For WMoN2 (Imm2), the strain along [100] under uniaxial stress is sought at which its transverse strain comes to 0.157 %, within 0.030 %, by means of SevenNet-l3i5 calculations performed with SevenNet 0.13.0. Calculations are available only at -1, -0.5, +0.5 and +1 %, so the answer can be given only in terms of these settings.

Starting at +1 %, the first run returns -0.300 %.

The value obtained so far is too low, and since a crystal that is stretched in one direction usually shrinks across it, the next run was placed at -0.5 %, which gave 0.162 %.

No further calculation is required, as this result already lies within the tolerance.

Between the runs already made, the value of exactly 0.157 % would be reached at roughly -0.484 %, according to an interpolation.